This part concerns SiC (zinc blende). Using PBE calculations in Elk, I search for the biaxial strain in the (001) plane at which its band gap is 0.9 eV, give or take 0.1 eV. I can only run calculations at the following settings: 0, +1, +2 and +3 %.

My first calculation was at 0 %. The result is 1.4 eV. Since the first value, taken at one end of the available settings, was too high, the remaining candidates all lie on a single side. Next comes +2 %, and it gives 1.1 eV. A straight line through the last two runs reaches the target at about +3.3 %. The nearest available setting is +3 %, which gives 0.9 eV. Since this is within the tolerance, no further runs were needed.